### Solution sheet: pressure and the mean nearest-neighbour distance of Ga2InP3 (R3)

For Ga2InP3 (R3), the mean nearest-neighbour distance should be 2.4105 Å, within 0.0020 Å. Which pressure gives this? revPBE calculations in SIESTA are used to find out. Runs are possible only at 0, 1.5, 3 and 4.5 GPa.

First run: 4.5 GPa. Result: 2.3970 Å. The result is too low. Recall that pressure usually brings the atoms closer together. We therefore try 1.5 GPa and get 2.4280 Å.

A linear estimate from the last two runs gives about 3.2 GPa. The closest setting we can use is 3 GPa. The result is 2.4118 Å. That is close enough. The search took three runs.

The runs are collected in the following table, in the order they were made.

\begin{tabular}{lr}
\hline
pressure (GPa) & mean nearest-neighbour distance (Å) \\
\hline
4.5 & 2.3970 \\
1.5 & 2.4280 \\
3 & 2.4118 \\
\hline
\end{tabular}